Screening crystals of four elements for a prescribed Debye temperature

Among 12 crystals of four elements, one is to be found whose Debye temperature equals 256 K within a tolerance of 10 K. The candidates are calculated one after another, with PET-OMat-S in UPET.

Earlier calculations provide the volume per atom for every candidate, as given in the following table.

```
candidate	structure	volume per atom (Å³)
MgZn2Hg2Te5	I-4m2	33.39
Ti2Ni2PtSi	P2_1/m	14.03
Zn3HgSeS3	P3m1	22.65
TiGaNiRu	P4mm	13.68
CdNiSi2O6	C2/c	11.53
Ba2ZnTeO6	Fm-3m	14.10
Al4NiIrRu2	R-3m	13.18
Ta2CrCN2	P-6m2	10.29
Ba2LaNbO6	Fm-3m	16.92
GaAuAsP	Pmm2	22.57
Ti3Pt3Si2Ge	P-62m	15.44
Y2AlInN4	P-4m2	15.23
```

Among crystals of four elements, a larger volume per atom has mostly been found to go with a lower Debye temperature. The choice of candidates is guided accordingly.

1. The first candidate chosen is Y2AlInN4. Its Debye temperature is calculated as 401 K.
2. This is too high, so a crystal with a larger volume per atom is taken next: Zn3HgSeS3, whose volume per atom is 22.65 Å³. It gives 255 K.

This crystal meets the target within the tolerance, and no further candidates are examined after two runs.